This experiment determines, with LDA in GPAW 26.7.0, the biaxial strain in the (0001) plane at which GaSe (R3m) has a volume per atom within 0.070 Å³ of 23.262 Å³. The available settings are limited to -1.2, 0, +1.2 and +2.4 %, and each run uses one of these.

First setting: −1.2 %. Result: 23.102 Å³. The current result is too low. It is known that stretching a crystal usually gives it more volume, so the search moves to +1.2 %, where the value is 23.784 Å³. Since the target falls between the values at −1.2 % and +1.2 %, 0 % is chosen next and yields 23.450 Å³. The target of 23.262 Å³ falls between the results for −1.2 % and 0 %, which are neighbouring settings, and no available setting lies between them. Both results miss the tolerance. The better of the two is −1.2 %, with 23.102 Å³, and a straight-line estimate puts the target at about −0.6 %.